We want the density of Au (fcc) to come to 18.25 g/cm³, give or take 0.02 g/cm³, by changing the biaxial strain in the (110) plane. Each run is a calculation with PBE in ABINIT. Only the following settings are available for runs: -2.4, -1.2, 0, +1.2 and +2.4 %.

A first calculation at +1.2 % yields 18.08 g/cm³. Because stretching a crystal usually lowers its density, a result that is too low points toward 0 %. Running at 0 %, we obtain 18.16 g/cm³. From a straight line through the last two points we estimate -1.3 %. The closest setting available is -1.2 %, giving 18.24 g/cm³. The value falls within the tolerance, so no further runs are needed. In all, the search took three runs.